Our question: at what biaxial strain in the (100) plane does the minimum direct gap of Na2Zn2O3 (P2_1/c) reach 1.159 eV, within 0.005 eV? We answer it with PBEsol calculations in Quantum ESPRESSO 7.5. The answer must come from the settings we can actually run. Those are -3.6, -2.4, -1.2 and 0 %, and only those.

The first run is at 0 %. It gives 1.071 eV. We started at the extreme setting. The value was too low. So we can only move in one direction, and -2.4 % comes next. It gives 1.120 eV. A linear estimate gives about -4.3 %. We pick -3.6 %, the closest available setting. The run gives 1.161 eV. This is within the tolerance, and the search ends. In total we made three runs.